For a set of 11 crystals of space group Cmcm that contain cobalt, a candidate with a density of 6.99 g/cm³, within 0.20 g/cm³, was sought. The calculations were performed with UPET and PET-OMat-S, one candidate at a time.

The candidates are listed below together with their known mean atomic mass.

| candidate | mean atomic mass (u) |
|---|---|
| CoHSe2 | 54.47 |
| CoHO2 | 22.98 |
| BaCoSO | 61.08 |
| CoNi2Si6 | 38.31 |
| LaCoSi2 | 63.50 |
| LaGa2Co | 84.32 |
| CoNi2B3 | 34.79 |
| Fe2CoPt | 91.43 |
| CoHS2 | 31.02 |
| MnFe2Co | 56.39 |
| FeCo6Pt | 75.57 |

Earlier results for crystals of space group Cmcm that contain cobalt show that those with a higher mean atomic mass mostly have a higher density. This trend was used to guide the choice of candidates.

The search was started with Fe2CoPt, giving 11.88 g/cm³. The result lay above the target. Accordingly, a candidate with a lower mean atomic mass was selected, namely CoHSe2 (54.47 u), which gave 5.39 g/cm³. According to a linear estimate, the target corresponded to a mean atomic mass of about 63.58 u. The next candidate was LaCoSi2 (63.50 u), which gave 5.86 g/cm³. Fitting a straight line to the last two results pointed to a mean atomic mass of about 85.21 u. Next was LaGa2Co, with 84.32 u, the nearest available. Result: 7.05 g/cm³. This crystal matches the target of 6.99 g/cm³ within the tolerance and was accordingly taken as the result of the search.